# Adjustment of biaxial strain in the (0001) plane to reach a specified maximum zone-centre phonon frequency without LO shift for Cd3TeSeS (P3m1)

This search addresses the biaxial strain in the (0001) plane at which Cd3TeSeS (P3m1) attains a maximum zone-centre phonon frequency without LO shift of 264 cm⁻¹ (tolerance 1 cm⁻¹), using VASP 6.6.1 at the PBEsol level. No settings other than -1.5, 0, +1.5 and +3 % were available for the calculations.

At 0 %, a value of 269 cm⁻¹ is obtained. This exceeds the target, and with only one run available the direction of change is unknown. A run at +1.5 % gives 264 cm⁻¹. With this value, the target of 264 cm⁻¹ is reached within the tolerance after two runs, and the search was stopped.